Among 9 crystals that contain titanium, we want one with a density of states near the Fermi level of 0.349 states/eV per atom, accepting a deviation of up to 0.010 states/eV per atom. The candidates are run one by one with HSE06 in VASP. Before these calculations, the structures had already been relaxed with PBEsol. The mean atomic mass is already known for each candidate and is listed in the table below.

```
candidate  structure  mean atomic mass (u)
TiAlNi6         Pmm2                    53
Ti3FeS6          R-3                    39
TiSe       NiAs type                    63
TiVSi4          F222                    35
Ti3VS6           R-3                    39
TiGe           P2_13                    60
Ti3MnS6          R-3                    39
TiAlRu6         Pmm2                    85
TiAlCu6         Pmm2                    57
```

We let earlier results guide the search. For crystals that contain titanium, those with a higher mean atomic mass have mostly shown a higher density of states near the Fermi level.

1. We started with TiAlCu6, which gives 0.231 states/eV per atom.
2. The result is below the target, which points to a crystal with a higher mean atomic mass. Next is TiSe (63 u), giving 0.344 states/eV per atom.

This crystal meets the target within the tolerance, so no further candidates were needed after two runs.